### Screening of crystals of space group P6/mmm for a given maximum zone-centre phonon frequency without LO shift

Calculations with rev-vdW-DF2 in CP2K 2026.2 are used to find which of 9 crystals of space group P6/mmm has a maximum zone-centre phonon frequency without LO shift of 196 cm⁻¹ to within 10 cm⁻¹, treating one candidate at a time.

The mean atomic mass is already known for each candidate and is listed in the following table.

| candidate | mean atomic mass (u) |
|---|---|
| LaAg2 | 118.2 |
| BaSn5 | 121.8 |
| LaYAl4Rh6 | 79.4 |
| LaGa2 | 92.8 |
| Ti | 47.9 |
| TiB2 | 23.2 |
| Zr | 91.2 |
| LaYGa4Rh6 | 93.7 |
| Ta | 180.9 |

The choice of the next candidate is guided by earlier results for crystals of space group P6/mmm, in which a higher mean atomic mass is mostly accompanied by a lower maximum zone-centre phonon frequency without LO shift.

The search starts with TiB2, for which the calculation gives 877 cm⁻¹.

Since the value exceeds the target, the next candidate should have a higher mean atomic mass. The calculation for BaSn5, whose mean atomic mass is 121.8 u, gives 119 cm⁻¹.

From the last two results, a straight line gives a mean atomic mass of about 111.8 u as the estimate for the target. The candidate closest to it among those remaining is LaAg2 (118.2 u), for which the calculation gives 145 cm⁻¹.

Because the result lies below the target, the choice falls on a crystal with a lower mean atomic mass, namely LaYGa4Rh6 (93.7 u). The calculated value is 313 cm⁻¹.

After four runs, the search ends without a crystal at the target of 196 cm⁻¹. The results obtained and the search rule place the expected mean atomic mass between 93.7 u and 118.2 u, but no candidate that remains untested lies in that range. The nearest value was recorded for LaAg2, at 145 cm⁻¹.